Which of 12 crystals that contain boron has an elastic constant C13 of 145.81 GPa, within 4.00 GPa? We calculate the elastic constant C13 for one candidate at a time, with PBEsol in VASP. From earlier calculations we already know the formation energy for each candidate:

```
candidate          formation energy (eV/atom)
Al2BAsP2 (I-4m2)                      -0.2190
AlB2SbP2 (P3m1)                        0.0161
B2PN (I-42d)                          -0.5163
B2Te5 (I4/m)                           0.2076
TiNbB (P3m1)                          -0.2477
CaSnB2O6 (R-3)                        -2.5106
B3SbAsP (P3m1)                         0.0824
InB3P4 (P-4m2)                        -0.1234
B3PN2 (I-4m2)                         -0.6198
Ga3B2P5 (R3m)                         -0.1844
Nb2BAs (P6_3/mmc)                     -0.7581
YAg2B2C (I4/mmm)                      -0.1093
```

We can use a trend from earlier results: in crystals that contain boron, a higher formation energy usually comes with a lower elastic constant C13.

The calculation for YAg2B2C, the first candidate, gives 93.13 GPa.

This lies below the target. A crystal with a lower formation energy comes next, namely Nb2BAs (-0.7581 eV/atom), and the result is 147.43 GPa.

This is the crystal we were looking for.